# Finding the pressure that gives Ge2Pb5C3 (R3m) a chosen lattice parameter a

Which pressure gives Ge2Pb5C3 (R3m) a lattice parameter a of 3.77 Å, within 0.01 Å? To find out, we calculate the lattice parameter a with PBE in SIESTA at several settings. We can carry out runs at 0, 1, 2 and 3 GPa and at no other settings.

Starting at 0 GPa, we find 3.81 Å.

So far the value is too high. Physics gives a clear hint here: pressure usually shortens the lattice parameters. Following that hint, we move to 1 GPa and obtain 3.77 Å. This result lies within the tolerance, which completes the search.